# Finding the shear strain between [010] and [001] that gives CoNiSi2 (Pmn2_1) its target mean nearest-neighbour distance

For CoNiSi2 (Pmn2_1), we are looking for the shear strain between [010] and [001] that gives a mean nearest-neighbour distance of 2.253 Å within 0.001 Å. Each run is an r2SCAN calculation in VASP 6.6.1. The available settings are 0, +1.8, +3.6 and +5.4 %, and nothing in between can be run.

Starting from 0 %, we get 2.259 Å.

A value that is too high from the very end of the range narrows things down to one side. Our next run therefore used +1.8 %, and it returned 2.258 Å.

We are heading the right way and need to go further, so the next run is at +3.6 %. It comes out at 2.253 Å.

That does it. At +3.6 % the result is 2.253 Å, which meets the target of 2.253 Å, after three runs in total.

All runs from this round are collected below, oldest first.

```
strain (%)  mean nearest-neighbour distance (Å)
0                                         2.259
1.8                                       2.258
3.6                                       2.253
```